## Finding the thickness of a film with (11-20) faces that gives ZnHgSeS (R3m) a chosen minimum direct gap

Problem: find the thickness of a film with (11-20) faces for which the calculated minimum direct gap of ZnHgSeS (R3m) lies within 0.05 eV of 1.59 eV. Method: r2SCAN, in the unnamed code. A relaxation with PBEsol preceded these calculations and provided the crystal structures. Only the following settings are available for runs: 4.1, 8.1, 12.2 and 16.3 Å.

At 16.3 Å, the starting point, the result is 1.16 eV.
An initial calculation at the limit of the range gave a value below the target. Only settings in one direction are therefore left, and 12.2 Å follows with 1.31 eV.
Not far enough yet. The next setting along the same direction is 8.1 Å, and it gives 1.57 eV.
The value falls within the tolerance, so no further runs are needed. In all, the search took three runs.

It helps to see all the runs together. The table gives them in the order in which they were done.

```
thickness (Å)  minimum direct gap (eV)
16.3                              1.16
12.2                              1.31
8.1                               1.57
```